The strain along [11-20] under uniaxial stress required for a set minimum direct gap in CdPbTeSe (R3m)

Which strain along [11-20] under uniaxial stress gives CdPbTeSe (R3m) a minimum direct gap of 1.189 eV, to within 0.004 eV? Calculations with r2SCAN in VASP 6.6.1 are used to find out. Consider only -3, -1.5, 0, +1.5 and +3 %, since runs at any other setting are not possible here.

The run at -3 % returns 1.249 eV. At the outermost setting the value is too high. The remaining candidates all lie on one side, and the next is 0 %. This run gives 1.188 eV. The tolerance is satisfied, and the search is complete.